The task was to find the strain along [010] under uniaxial stress that brought the uniaxial stress of LiNbO3 (P2_1/c) to -1.36 GPa, within 0.30 GPa. Calculations were done with PBEsol in Quantum ESPRESSO 7.5. Runs were possible only at -3, -1.5, +1.5 and +3 %.

The first run, at +1.5 %, gave 1.68 GPa. The value was too high. Since more stretching needs more tensile stress, the next run used -3 %, which gave -2.94 GPa. A straight line through the last two runs reached the target at about -1.5 %. The nearest available setting was -1.5 %, which gave -1.53 GPa. The value was within the tolerance, which ended the search.

The table below lists all runs described above, in the order in which they were made.

| strain (%) | uniaxial stress (GPa) |
|---|---|
| 1.5 | 1.68 |
| -3 | -2.94 |
| -1.5 | -1.53 |